### Finding the strain along [100] under uniaxial stress that gives YScN2 (C2/m) the wanted volume per atom

This entry searches for the strain along [100] under uniaxial stress at which the volume per atom of YScN2 (C2/m) is 12.72 Å³, allowing 0.01 Å³. PBEsol calculations in VASP supply the values. Runs are possible only at the following settings: -0.8, 0, +0.8 and +1.6 %.

Starting at 0 %, the calculation gives 12.78 Å³.

So far the result is too high. It is known that stretching a crystal usually gives it more volume. That points to -0.8 % as the next setting, and it gives 12.72 Å³. This meets the target of 12.72 Å³ within the tolerance, which ends the search.